The search is for one of 10 crystals of two elements with a mean nearest-neighbour distance of 2.3110 Å, give or take 0.0200 Å. Each candidate is calculated in turn with revPBE+D3 in GPAW 26.7.0. To guide the search, the mean atomic mass of each candidate is listed below:

| candidate | mean atomic mass (u) |
|---|---|
| GaN (wurtzite) | 41.87 |
| In2S3 (R-3c) | 65.16 |
| InN (wurtzite) | 64.41 |
| GaN (zinc blende) | 41.87 |
| KNa (CsCl type) | 31.04 |
| BAs (wurtzite) | 42.87 |
| Lu2O3 (P-3m1) | 79.59 |
| AlN (wurtzite) | 20.49 |
| BP (zinc blende) | 20.89 |
| ZnS (wurtzite) | 48.72 |

Previous results give us a rule of thumb for crystals of two elements. When their mean atomic mass is higher, their mean nearest-neighbour distance is mostly larger too, and this guides the choice. First up is BAs, and its mean nearest-neighbour distance is 2.0712 Å. Since the value falls short, we look for a higher mean atomic mass and choose ZnS, with 48.72 u. Its result is 2.3203 Å. This is the crystal we were looking for.